Question: at which biaxial strain in the (0001) plane does the mean nearest-neighbour distance of GePbP2 (P3m1) reach 2.418 Å, within 0.002 Å? We answer it with calculations using PBE+D3(BJ) in GPAW. The available settings are -3.6, -2.4, -1.2 and 0 %. There are no runs at any other setting.

First run, at 0 %: 2.421 Å.

We know that stretching a crystal usually moves its atoms apart. With the current value too high, that points to -1.2 %, and the run there gives 2.412 Å. The results for -1.2 % and 0 %, two neighbouring settings, lie on either side of 2.418 Å. Neither is within the tolerance. Closest is 0 %, at 2.421 Å. Joining the two results with a straight line, the target is reached at about -0.4 %.